Suppose we need the change in volume per atom of CsRbPtCl6 (F-43m) to be -13.747 %, within 1.000 %. We find the pressure that achieves this by calculating with PBE in Quantum ESPRESSO 7.5 at one setting after another. Only a fixed set of settings is available for the runs, namely 1.5, 3, 4.5 and 6 GPa.

We begin at 6 GPa and obtain -23.245 %. We started at the edge of the range of settings. That result was too low, which left only the settings on one side as candidates. Of these, 3 GPa came next, with a result of -16.121 %. A linear estimate from the last two runs puts the target at roughly 2.0 GPa. The nearest setting available is 1.5 GPa, and the run there yields -10.285 %. Neither 1.5 GPa nor 3 GPa gives a result within the tolerance, although the target of -13.747 % lies between them and they are neighbours among the available settings. We therefore take 3 GPa as the closest, with -16.121 %. If the result changed linearly between the two, the target would be reached at about 2.4 GPa.